From 12 crystals that contain aluminium, a crystal with a band gap of 2.7 eV, within 0.2 eV, was sought. Each candidate was calculated individually with HSE06 in Quantum ESPRESSO 7.5. The geometries used here were taken from earlier relaxations with r2SCAN. For all candidates, the mean atomic mass had been determined previously. The values are listed below.

```
candidate   structure  mean atomic mass (u)
Al2SiO5          C2/c                 20.26
Al4C3            R-3m                 20.57
LaScAl2O6      P4/mmm                 33.38
Al2AgAuO4       P-6m2                 52.85
Sc3AlN4          P2/m                 27.23
AlBN2            P3m1                 16.45
AlAuPt2F12        P-1                 52.63
AlAgPt2F12        P-1                 47.06
AlP          wurtzite                 28.98
Ti3AlN          Pm-3m                 36.92
LiZrAlPd        F-43m                 57.89
LiHfAlPd        F-43m                 79.71
```

Earlier results for crystals that contain aluminium had shown a tendency for those with a higher mean atomic mass to have a smaller band gap, and the search made use of this.

The search began with LiHfAlPd, which gave 1.1 eV. The result was too low, so a crystal with a lower mean atomic mass was chosen next: LiZrAlPd, with a mean atomic mass of 57.89 u. It gave 1.1 eV. Since the value fell short of the target, the next candidate had a lower mean atomic mass. This was AlAgPt2F12 (47.06 u), which gave 2.8 eV. With this result, the crystal that was looked for had been found.